**NbAs (I4_1md): the biaxial strain in the (110) plane that gives a chosen density**

Search over biaxial strain in the (110) plane for NbAs (I4_1md). Target density: 7.982 g/cm³ within 0.030 g/cm³. Each run is an SCAN calculation in VASP 6.6.1. Calculations can be done for -2, -1, 0, +1 and +2 % and for no other settings.

Starting point: −1 %. Result: 8.095 g/cm³.
Stretching a crystal usually lowers its density. The value so far is too high. So +1 % is tried next. It gives 7.842 g/cm³.
Drawing a straight line through the two latest runs points to about −0.1 %. So the next run is at 0 %, which gives 7.967 g/cm³.
This lies within the tolerance. The search ends.

All runs are listed below in the order they were made.

```
strain (%)  density (g/cm³)
−1                    8.095
1                     7.842
0                     7.967
```